To find the biaxial strain in the (100) plane at which the density of NbTe4 (P4/mcc) comes to 6.919 g/cm³, give or take 0.020 g/cm³, I did a series of PBEsol runs in Quantum ESPRESSO. I have -1.5, -0.75, 0, +0.75 and +1.5 % to choose from when setting up runs, and nothing in between.

At −1.5 % the result is 7.144 g/cm³. The result so far is too high. Since stretching a crystal usually lowers its density, I moved to 0 %, which gives 6.985 g/cm³. The linear estimate from the last two points is about +0.62 %. I ran the closest available setting, +0.75 %, and got 6.920 g/cm³. This meets the target of 6.919 g/cm³ within the tolerance, and I stopped after three runs.

All runs mentioned so far, in the order I made them:

| strain (%) | density (g/cm³) |
|---|---|
| −1.5 | 7.144 |
| 0 | 6.985 |
| 0.75 | 6.920 |